# Finding the biaxial strain in the (010) plane that gives W3MoS8 (Pmm2) a chosen volume per atom

For W3MoS8 (Pmm2), the task is to locate the biaxial strain in the (010) plane that gives a volume per atom of 17.011 Å³, with a tolerance of 0.030 Å³. The runs are done with CHGNet 0.3.0+D3(BJ) in the chgnet package. We cannot choose the setting freely, because runs are possible only at -3.6, -2.4, -1.2 and 0 %.

The search begins at 0 %, where the value is 17.679 Å³. Our current result is too high. We know from physics that stretching a crystal usually gives it more volume. This points to -1.2 % as the next setting, and the calculation gives 17.457 Å³. Drawing a straight line through the last two results, we expect the target near -3.6 %. We run the closest available setting, -3.6 %, and obtain 16.990 Å³. This is within the tolerance of the target, so the search ends here.